The aim is to find which of 10 crystals that contain aluminium has a band gap of 1.2 eV, to within 0.1 eV. The band gap is calculated for one candidate at a time with LDA in Quantum ESPRESSO. The crystal structures were relaxed beforehand with PBEsol.

Known values of mean atomic mass for the candidates are as follows.

| candidate | mean atomic mass (u) |
|---|---|
| Al5CuAg4 (P-6m2) | 63.0 |
| Al6CoCu2Ag (P3m1) | 45.6 |
| AlGa2P2N (Cm) | 40.4 |
| AlSb (Pa-3) | 74.4 |
| Al4Ga4SbAs7 (Pm) | 64.6 |
| RbAlO2 (Fd-3m) | 36.1 |
| AlGaCu (Pmmm) | 53.4 |
| Al2GaSb3 (P3m1) | 81.5 |
| ScAlIn2O6 (R3) | 39.8 |
| YScAl4N6 (Pm) | 27.2 |

The choice is guided by earlier results for crystals that contain aluminium: in these, the band gap is mostly smaller where the mean atomic mass is higher.

First, Al5CuAg4 is calculated: 0.0 eV.

The value is below the target. The next candidate has a lower mean atomic mass: Al6CoCu2Ag, at 45.6 u, which gives 0.0 eV.

The result falls short of the target, so a crystal with a lower mean atomic mass is needed. YScAl4N6, with 27.2 u, gives 1.2 eV.

This is the crystal being sought, so the search ends here.